At what pressure does the volume per atom of OsO2 (rutile) come to 9.946 Å³, within 0.020 Å³? This is answered by calculations with LDA, carried out in GPAW. Calculations exist at 0, 5, 10 and 15 GPa. Settings in between were not run.

The search starts at 10 GPa, where the result is 9.816 Å³.

The current value is too low, and pressure lowers the volume per atom. The search therefore moves to 5 GPa, which gives 9.955 Å³.

The result is within the tolerance, so the search stops here.

An interpolation between the runs puts the setting for exactly 9.946 Å³ at about 5.32 GPa.